The task is to find the biaxial strain in the (001) plane at which the mean nearest-neighbour distance of CaH2CClO3 (C2/m) reaches 1.405 Å, within 0.001 Å, using r2SCAN calculations in VASP 6.6.1. Only the settings -1.5, -1, -0.5 and 0 % were available for the runs.

A first run is made at 0 % and gives 1.414 Å. With the value too high, the choice of the next setting follows from the fact that stretching a crystal usually moves its atoms apart. It is −0.5 %, with a result of 1.411 Å. Drawing a straight line through the last two results puts the target at about −1.50 %. Of the available settings, −1.5 % is nearest, and it gives 1.405 Å. The run at −1.5 % gives 1.405 Å, which meets the target of 1.405 Å, after three runs in all.

In the table below, the runs described so far are listed in the order in which they were carried out.

| strain (%) | mean nearest-neighbour distance (Å) |
|---|---|
| 0 | 1.414 |
| −0.5 | 1.411 |
| −1.5 | 1.405 |